**Picking a crystal by its ionisation energy: a look at films that contain gallium**

Out of 9 films that contain gallium, which one comes to an ionisation energy of 5.6 eV, within 0.1 eV? We check the candidates one after another with r2SCAN in VASP 6.6.1. Previous calculations provide a starting point: the mean nearest-neighbour distance of each candidate, shown here.

```
candidate	crystal structure	film	mean nearest-neighbour distance (Å)
GaInS3(001)	C2/m	14.0 Å	2.343
AlGa2In2P5(11-20)	R3m	6.0 Å	2.391
Al3Ga2Sb4P(11-20)	R3m	8.5 Å	2.556
AlGa2Sb2As(100)	Imm2	4.3 Å	2.512
GaIn2Sb2As(11-20)	P3m1	8.8 Å	2.645
GaInP2(11-20)	P3m1	4.0 Å	2.338
GaSiO3(11-20)	P-31m	9.4 Å	1.759
Al2GaSb2As(010)	Imm2	6.4 Å	2.544
LiGaO2(010)	Pna2_1	9.6 Å	1.840
```

Previous results give us a rule of thumb for films that contain gallium. When their mean nearest-neighbour distance is larger, their ionisation energy is mostly lower, and this guides the choice.

The search begins with Al2GaSb2As(010), giving 5.2 eV. The result is below the target, so we turn to a crystal with a smaller mean nearest-neighbour distance, namely AlGa2In2P5(11-20) (2.391 Å), which gives 5.6 eV. This is the crystal we were looking for.